The biaxial strain in the (001) plane at which FeCo2Ni (P4/mmm) reaches a target density

We determine the biaxial strain in the (001) plane at which FeCo2Ni (P4/mmm) has a density of 8.959 g/cm³. The tolerance is 0.010 g/cm³. Calculations use PBEsol as implemented in VASP. Calculations are available only at 0, +1.2, +2.4 and +3.6 %.

The initial setting is 0 %. It yields 9.124 g/cm³. The current result is too high. It is known that stretching a crystal usually lowers its density. This points to +1.2 %, which yields 9.037 g/cm³.

A linear estimate from the last two runs points to about +2.3 %. We run the closest available setting, +2.4 %. This yields 8.960 g/cm³. With this result inside the tolerance, the search stops.